## Finding the share of Ga replaced by Al at which GaAs (zinc blende) reaches a target lattice parameter a

The goal is to find the share of Ga replaced by Al that brings the lattice parameter a of GaAs (zinc blende) to 5.6748 Å, with a tolerance of 0.0010 Å. Each run is a PBEsol calculation in VASP 6.6.1. You can only run the calculation at the following settings: 0, 25, 50, 75 and 100 %.

At 25 %, the first calculation gives 5.6670 Å. We are below the target. To find out which direction helps, we run at 75 % as well, which gives 5.6774 Å. With the target bracketed by 25 % and 75 %, the next setting is 50 %. It gives 5.6725 Å. So 50 % and 75 % bracket the target of 5.6748 Å, yet neither result is close enough. The nearer one is 50 %, giving 5.6725 Å. If we draw a straight line between the two results, it reaches the target at roughly 62 %.